**Solution: choosing among crystals that contain iron by density**

Using r2SCAN in VASP 6.6.1, we calculate the density of 9 crystals that contain iron one by one until we find a density of 12.973 g/cm³ within 0.200 g/cm³.

The mean atomic mass is already known for every candidate and is listed below.

| candidate | structure | mean atomic mass (u) |
|---|---|---|
| Fe2Ni | CdI2 type | 57 |
| FePd2Pt | Heusler | 116 |
| CaFeAsF | P4/nmm | 47 |
| MnFeNiPt | P4mm | 91 |
| FeNi6Pd | P4/mmm | 64 |
| V4Fe4BiAs3 | P-43m | 72 |
| Al2FeRuO6 | C2/m | 31 |
| MnFe4Co3 | Cmmm | 57 |
| FeSbO2F2 | C2/c | 41 |

Earlier results for crystals that contain iron show that those with a higher mean atomic mass mostly have a higher density. We use this to decide which candidate to try next. We start with FeSbO2F2 and obtain 5.225 g/cm³. With the value too low, the next choice is FePd2Pt, which has a higher mean atomic mass of 116 u and gives 13.036 g/cm³. So this is the crystal we were looking for.